The task: among 8 crystals of space group Immm that contain oxygen, find one with a lattice parameter c of 6.403 Å, within 0.009 Å. Each candidate takes a TM calculation in VASP 6.6.1, run one after another.

Here are the candidates with their known mean atomic mass:

<table>
<tr><th>candidate</th><th>mean atomic mass (u)</th></tr>
<tr><td>SiSnPb2O8</td><td>57</td></tr>
<tr><td>Hf3GeO8</td><td>61</td></tr>
<tr><td>Hf3TiO8</td><td>59</td></tr>
<tr><td>Hf3SnO8</td><td>65</td></tr>
<tr><td>IrW3O8</td><td>73</td></tr>
<tr><td>Hf3SiO8</td><td>58</td></tr>
<tr><td>Hf2SiSnO8</td><td>53</td></tr>
<tr><td>SiGe2SnO8</td><td>35</td></tr>
</table>

We can use a trend from earlier results: in crystals of space group Immm that contain oxygen, a higher mean atomic mass usually comes with a larger lattice parameter c.

First comes Hf3SiO8: 6.640 Å. That is too high, so the next crystal should have a lower mean atomic mass: Hf2SiSnO8, with 53 u. It gives 6.599 Å. This lies above the target. A crystal with a lower mean atomic mass comes next, namely SiGe2SnO8 (35 u), and the result is 6.399 Å. This crystal meets the target within the tolerance, and the search ends after three runs.